We are looking for a crystal with an elastic constant C12 of 73 GPa, give or take 4 GPa, among 15 crystals that contain lead. Each candidate is calculated in turn with SevenNet-0, using SevenNet.

Values of mean nearest-neighbour distance already calculated for the candidates:

```
candidate,mean nearest-neighbour distance (Å)
Cu5Pb2O6 (P-31m),1.9757
ZrPbS2F2 (P4mm),2.5347
Ba4Sn3PbO12 (Im-3m),2.2715
SnPb6Se7 (R-3),3.0841
SnPbB2O6 (R-3),1.5769
LaPbO (P4/nmm),2.6599
ZrTiPb2O6 (P4/mmm),2.1698
WPb2TeO8 (I-4),1.9804
SiPbO4 (F-43m),1.6927
Ti3Pb2S2 (R-3m),2.5926
La2SnPbO6 (R-3),2.2086
CdPbSe2 (P4/mmm),2.9979
Cu2SnPbTe4 (I-4),2.7043
Fe2SnPbO6 (P4/mmm),2.0936
ZrHfPb2O6 (R3m),2.1308
```

Among crystals that contain lead, a larger mean nearest-neighbour distance has mostly gone with a lower elastic constant C12 in earlier results. The search uses this as a guide.

The calculation for ZrHfPb2O6, the first candidate, gives 93 GPa. Since that is too high, Ba4Sn3PbO12 is run next for its larger mean nearest-neighbour distance (2.2715 Å). It gives 71 GPa. This crystal is the one sought, and the search ends.